The band gap across crystals of three elements and the search for a match

Using PBE+D3(BJ) in CP2K 2026.2, we went through 14 crystals of three elements one candidate at a time, looking for one with a band gap of 5.715 eV, within 0.200 eV. The crystal structures had been relaxed with PBEsol before these calculations. We start from the mean atomic mass, known in advance for all candidates:

```
candidate  structure  mean atomic mass (u)
MgSnO3           R-3                 38.20
InAlSb2        P-6m2                 96.33
GaIn2Bi3        C222                154.38
Ca2ZnN2       I4/mmm                 34.71
MgSiO3          Pnma                 20.08
NaCu7O4         C2/m                 44.32
AlGa2N3           Cc                 34.74
SnSiO4          Cmmm                 35.13
In7AsP6          R3m                 76.04
Ca2SiO4       P2_1/c                 24.61
Ga3Sb2As       I-4m2                 87.94
Al2AsP          P3m1                 39.96
AlAsO4        P3_121                 27.65
Cs2SiSe3        C2/m                 88.47
```

In earlier results for crystals of three elements, candidates with a higher mean atomic mass mostly had a smaller band gap, so we let the mean atomic mass steer the search.

The first candidate is SnSiO4, with a band gap of 2.114 eV.

The value lies below the target, so we move to MgSiO3, whose lower mean atomic mass of 20.08 u should help. It gives 5.681 eV.

This meets the target of 5.715 eV within the tolerance, so the search ends with this crystal.